# Search over strain along [1-100] under uniaxial stress for a wanted transverse strain of Al4Te2SeS (P3m1)

The transverse strain of Al4Te2SeS (P3m1) is to reach -0.4 % within 0.1 %. The strain along [1-100] under uniaxial stress needed is found by calculations with PBE+D3(BJ) in VASP. Of all settings, only -2, -1, +1 and +2 % can be used for runs.

First run at +1 % gives -0.2 %.
Current value: too high. Because a crystal that is stretched in one direction usually shrinks across it, the search moves to +2 % and obtains -0.5 %.
That matches -0.4 % within tolerance, and the search stops here, after two runs.